Dependence of the birefringence of C (diamond) on biaxial strain in the (001) plane

At which biaxial strain in the (001) plane does the birefringence of C (diamond) equal -0.014, within 0.002? PBE calculations in Quantum ESPRESSO 7.5 are used to answer this. Runs are available at -0.5, 0, +0.5 and +1 % and at no intermediate or further settings.

A first run at 0 % results in 0.000. The first value exceeds the target. To find which way to go, -0.5 % is tried next, which gives 0.012. From the last two runs, a linear estimate gives roughly +0.58 %. The next run is therefore at +0.5 %, the nearest possible setting, and gives -0.015. This is within the tolerance, so the search ends after three runs.